Here the target is an effective electron mass of 1.106 mₑ for CdMoTeO6 (single layer), within 0.007 mₑ, and the quantity we vary is the biaxial strain in its plane. Calculations are done with LDA in GPAW. Keep in mind that calculations are available only at 0, +0.5, +1 and +1.5 %, so the answer has to be one of these settings.

The first run, at +0.5 %, gives 1.018 mₑ.
The result falls short of the target. A second point is needed to see the trend, and at +1.5 % we find 1.109 mₑ.
The result lies within the tolerance, and we are done.
Interpolated between the runs we made, the setting for exactly 1.106 mₑ is about +1.467 %.